# Finding the biaxial strain in the (001) plane that gives CsCdF3 (cubic perovskite) a chosen minimum direct gap

For CsCdF3 (cubic perovskite), the question is which biaxial strain in the (001) plane brings the minimum direct gap to 5.413 eV within 0.020 eV. Calculations with r2SCAN in GPAW 26.7.0 were used to find out. Only a fixed set of settings was available for the calculations, namely -2, -1, 0, +1 and +2 %, so the answer has to be one of these.

I started at 0 %, which gives 5.358 eV. Since this is too low and a single run gives no direction, a second run followed at +1 %, giving 5.245 eV. The change was in the wrong direction, so the next setting was −2 %, on the other side. The result is 5.475 eV. A linear estimate from the last two runs puts the target at roughly −1.2 %, so the next run was at −1 %, the closest setting available. It gives 5.425 eV. Since this is within the tolerance, the search stopped at this point, having taken four runs.